Which of these 8 crystals of space group P-6m2 has a density of 3.57 g/cm³, within 0.20 g/cm³? I calculated the density one candidate at a time with PBE in the unnamed plane-wave code.

Each candidate's mean atomic mass is already available. The list:

| candidate | mean atomic mass (u) |
|---|---|
| TiW4 | 156.65 |
| ScSn3Se | 96.01 |
| CsSi2 | 63.03 |
| Si2Sn | 58.29 |
| ScAl4N | 27.82 |
| Al3BN2 | 19.96 |
| Si2B2C | 17.96 |
| Be2CN | 11.01 |

For crystals of space group P-6m2, previous results show the density is mostly higher where the mean atomic mass is higher. We use this to pick the next candidate. Candidate 1 is Be2CN, with a density of 2.33 g/cm³. That's too low, so next is a crystal with a higher mean atomic mass: ScAl4N, at 27.82 u. It gives 2.40 g/cm³. The result is below the target, so the next candidate should have a higher mean atomic mass. Si2Sn has 58.29 u and comes out at 4.64 g/cm³. Nothing found after three runs. The goal was 3.57 g/cm³, and the results point to a mean atomic mass somewhere between 27.82 u and 58.29 u. No candidate left to try sits in that range. The nearest value came from Si2Sn, with 4.64 g/cm³.